# On the share of Pb replaced by Sn required for a target density in PbTe (rock salt)

Calculations with r2SCAN in the unnamed code serve to establish the share of Pb replaced by Sn at which PbTe (rock salt) attains a density of 6.71 g/cm³, within 0.08 g/cm³. The available runs are restricted to the settings 0, 25, 50, 75 and 100 %.

The initial run is made at 25 % and gives 7.58 g/cm³. This is above the target, and a single run does not show in which direction to move. A second run is therefore made at 0 %. It gives 7.97 g/cm³. From the last two runs, a linear estimate puts the target at approximately 81 %. The next run is therefore at 75 %, the nearest setting available, and gives 6.76 g/cm³. The result agrees with the target of 6.71 g/cm³ within the tolerance, so no further run is needed.